We determine, with PET-MAD-S 1.6 calculations in UPET 0.3.1, the pressure that brings the lattice parameter c of ZrTiO4 (P-4m2) to 5.1818 Å within 0.0080 Å. The available settings are limited to 0, 3, 6 and 12 GPa.

The search begins at 0 GPa, with a result of 5.2281 Å. It is known that pressure usually shortens the lattice parameters. With the value so far too high, the search moves to 6 GPa, which yields 5.1395 Å. Drawing a straight line through the last two results gives about 3.1 GPa for the target. We use 3 GPa, the nearest available setting, and obtain 5.1806 Å. The target value 5.1818 Å is reached within the tolerance, which ends the search.